We want the mean nearest-neighbour distance of TaMo3Se8 (P-6m2) to be 2.5682 Å, within 0.0010 Å, and vary the biaxial strain in the (0001) plane to get there. The calculations use GFN1-xTB in tblite. The available settings are -1.6, -0.8, 0, +0.8 and +1.6 %. Runs at other values are not possible.

We start at -0.8 % and obtain 2.5743 Å.

Current value: too high. Because stretching a crystal usually moves its atoms apart, the search moves toward -1.6 %. Result: 2.5682 Å. Since this lies within the tolerance, the setting is accepted and the search ends.